The search covers 13 crystals that contain indium and stops at one whose bulk modulus is 112.6 GPa, within 6.0 GPa. Calculations use PET-OMAD-S in UPET, one candidate per run. The table below collects the formation energy of all candidates, as obtained in earlier calculations.

| candidate | formation energy (eV/atom) |
|---|---|
| AlGaIn2Sb2As2 (Cm) | −0.1549 |
| LiIn2Ir (Heusler) | −0.3247 |
| Al2GaIn2Sb5 (Cm) | −0.0942 |
| GaInP2 (R3m) | −0.2693 |
| Al4GaInP6 (C222) | −0.4725 |
| Ga3InSb4 (R3m) | −0.0978 |
| Sc4AlInSb6 (Cm) | −0.2654 |
| TaInC2 (P6_3mc) | 0.5090 |
| Sc3Ga2InN6 (Cm) | −1.0132 |
| InAlN2 (R-3m) | −0.4878 |
| In3SbP2 (C222_1) | −0.1330 |
| In4SbAs3 (P3m1) | −0.1482 |
| AlGaIn4Sb6 (P3m1) | −0.0716 |

Among crystals that contain indium, a higher formation energy mostly goes with a lower bulk modulus, according to earlier results. This guides the choice of candidates. Calculation of In4SbAs3 comes first and gives 49.4 GPa. Too low. The next candidate, InAlN2, has a lower formation energy of −0.4878 eV/atom and gives 199.6 GPa. A straight line through the last two results puts the target at a formation energy of about −0.2911 eV/atom. Of the remaining candidates, GaInP2 comes nearest, at −0.2693 eV/atom, and gives 70.1 GPa. The linear estimate from the last two results is a formation energy of about −0.3410 eV/atom. The closest remaining candidate is LiIn2Ir, with −0.3247 eV/atom. It gives 109.8 GPa. The value meets the target 112.6 GPa within the tolerance, so this crystal is the result of the search.